# Screening crystals that contain tellurium for a target Young's modulus

The target is a Young's modulus of 53 GPa, within 2 GPa, among 12 crystals that contain tellurium. The Young's modulus is obtained for one candidate at a time from PET-MAD-S 1.6 calculations in UPET. The volume per atom of each candidate is known from earlier calculations and is listed below.

\begin{tabular}{lr}
\hline
candidate & volume per atom (Å³) \\
\hline
Sn6Te2SeS3 (C2/m) & 27.835 \\
Mg4TeSeS2 (P3m1) & 26.062 \\
KAsTe2 (P4/mbm) & 34.245 \\
GaAuTeSe (P3m1) & 27.639 \\
Zn3Te2S (Cm) & 25.308 \\
NaLiGa2Te4 (P-42c) & 31.934 \\
Sn4Te3Se (Pm-3m) & 31.352 \\
Cd2HgTe2Se (P3m1) & 33.273 \\
ZnHg3Te2Se2 (Pm) & 30.697 \\
Zn6Be4Te6Se3S (Pm) & 23.560 \\
MgZnHgTe3 (C222) & 32.431 \\
Zn4TeS3 (P3m1) & 21.711 \\
\hline
\end{tabular}

Among crystals that contain tellurium, a larger volume per atom has mostly gone with a lower Young's modulus in earlier results, and the search makes use of this. The search begins with Zn3Te2S, which gives 68 GPa. Since the value is too high, a candidate with a larger volume per atom follows, namely Sn6Te2SeS3 with 27.835 Å³. The calculation gives 52 GPa. Having reached the target after two runs, the search ends with this crystal.